### Finding a crystal with a given effective electron mass among crystals that contain tantalum

Which of 11 crystals that contain tantalum has an effective electron mass of 0.28 mₑ, within 0.03 mₑ? Calculations in the unnamed code with r2SCAN answer this, one candidate after another.

For each candidate, earlier calculations provide the band gap. The table collects these values.

```
candidate    structure  band gap (eV)
Ca2TaN3           C2/m            1.2
LaTaO4          Pmn2_1            4.4
Ca2LaTaO6         C2/m            3.9
Li2TaNbSe6          R3            0.9
LaTaO4            Pbca            3.2
TaSn2BiO6         Amm2            2.7
Na2LiTaSe3S         Cm            3.1
Li2TaVO6           R-3            1.7
LuMg2TaO6       P4/mmm            0.5
TaNbH2O6           R-3            2.5
TaNb3Ga4O16      I-42m            2.2
```

Earlier results for crystals that contain tantalum show a pattern. Those with a larger band gap mostly have a larger effective electron mass. This guides our choice among them.

The first crystal tried is Na2LiTaSe3S. The result is 1.69 mₑ.

Since the result is too high, the next candidate has a smaller band gap. It is LuMg2TaO6, whose band gap is 0.5 eV. The calculation gives 0.27 mₑ.

The value for LuMg2TaO6 is 0.27 mₑ. This meets the target of 0.28 mₑ.